Find, with PET-OMAD-S+D3(BJ) in UPET, the shear strain between [0001] and [11-20] that gives AlIn2N3 (P-3m1) a c-axis lattice thermal conductivity at 300 K of 9.2 W/(m K) within 0.1 W/(m K). Runs can be made at 0, +1.5, +3 and +4.5 % only.

At 0 %: 9.8 W/(m K).

Since the first run, at an end setting, already gave a value that is too high, only one side is left. Next: +1.5 %, giving 9.2 W/(m K). The target of 9.2 W/(m K) is met within the tolerance, and the search stops here.